This workflow looks for the biaxial strain in the (110) plane that brings the minimum optical phonon frequency of Zr2SiGeO8 (I-4m2) to 124.62 cm⁻¹, allowing a deviation of 1.00 cm⁻¹, and answers the question with PBEsol calculations in the unnamed code. Runs are possible only at the following settings: -1, 0, +1 and +2 %.

The search begins at 0 %, where the calculation gives 113.17 cm⁻¹.

The value lies below the target. Since one run alone does not reveal the direction, a second run is made at +1 %, which gives 119.07 cm⁻¹.

Following a straight line through the previous two runs, the target should lie near +1.9 %. The nearest setting that can be used is +2 %, and it yields 124.99 cm⁻¹.

The value is close enough to the target, and the workflow ends the search at this point.